### Finding the share of In replaced by Sn at which In4Sb3As (P-43m) reaches a target distance to the site's neighbours

At which share of In replaced by Sn the distance to the site's neighbours of In4Sb3As (P-43m) comes to 2.86 Å, within 0.01 Å, is settled here by calculations with rev-vdW-DF2 in CP2K. Within this work, runs are possible at 0, 6.25, 12.5 and 25 % and at no other settings.

First, 12.5 % is tried, giving 2.88 Å. Since the value is too high and one run alone cannot show the direction, a second run follows at 6.25 %, giving 2.86 Å. Since this result is close enough to the target of 2.86 Å, the search ends.